## Picking out one of the crystals of space group C2 by its minimum direct gap

Out of 8 crystals of space group C2, which one has a minimum direct gap of 3.826 eV within 0.200 eV? Candidates are calculated one at a time with PBE0 in the unnamed plane-wave code to answer this. Before these calculations, all structures had been relaxed with r2SCAN.

Below are the candidates together with their mean atomic mass, which is known already.

| candidate | mean atomic mass (u) |
|---|---|
| Li4ZrCO6 | 18.92 |
| In2Cu2SeS3 | 66.49 |
| Li2In2SeS3 | 52.33 |
| Li4TiCO6 | 15.30 |
| In2Ag2SeS3 | 77.57 |
| Li4GeCO6 | 17.37 |
| In2Au2SeS3 | 99.84 |
| Li4HfCO6 | 26.19 |

In earlier results for crystals of space group C2, those with a higher mean atomic mass have mostly had a smaller minimum direct gap, and this guides the choice here.

The first candidate is Li4ZrCO6, and its minimum direct gap comes out at 6.987 eV. Being too high, this calls for a candidate with a mean atomic mass that is higher. In2Cu2SeS3, at 66.49 u, gives 1.746 eV. A straight line through the last two results puts the target at a mean atomic mass of about 47.61 u. Of the remaining candidates, Li2In2SeS3 comes closest at 52.33 u, and it gives 3.703 eV. This crystal fits the requirement, so no further candidates need to be checked.